Selecting crystals of space group P2_13 by Debye temperature

This entry seeks, among 9 crystals of space group P2_13, one with a Debye temperature of 660.03 K, within 10.00 K. The Debye temperature is calculated for one candidate at a time with r2SCAN in VASP 6.6.1.

Below, the mean nearest-neighbour distance of each candidate is given as found in earlier calculations.

```json
[
  {"candidate": "RuSi", "mean nearest-neighbour distance (Å)": 2.3802},
  {"candidate": "RhSi", "mean nearest-neighbour distance (Å)": 2.4829},
  {"candidate": "IrSbS", "mean nearest-neighbour distance (Å)": 2.4847},
  {"candidate": "AlPt", "mean nearest-neighbour distance (Å)": 2.6038},
  {"candidate": "IrSbSe", "mean nearest-neighbour distance (Å)": 2.5820},
  {"candidate": "FeSi", "mean nearest-neighbour distance (Å)": 2.2567},
  {"candidate": "IrSi", "mean nearest-neighbour distance (Å)": 2.4687},
  {"candidate": "IrSbTe", "mean nearest-neighbour distance (Å)": 2.6667},
  {"candidate": "NiSi", "mean nearest-neighbour distance (Å)": 2.3342}
]
```

Within crystals of space group P2_13, earlier results link a larger mean nearest-neighbour distance to a lower Debye temperature in most cases, which guides the choice of candidates.

For IrSbSe, the first candidate, the calculation gives 351.06 K.

With the result too low, FeSi is chosen for its smaller mean nearest-neighbour distance of 2.2567 Å. It returns 758.10 K.

Joining the two latest results by a straight line points to a mean nearest-neighbour distance of roughly 2.3351 Å. NiSi, with 2.3342 Å, is nearest among those left and yields 401.03 K.

Search outcome: based on the results so far and the rule that guided the search, the wanted crystal should have a mean nearest-neighbour distance between 2.2567 Å and 2.3342 Å. None of the untried candidates falls in that range. The closest result was that of FeSi, at 758.10 K.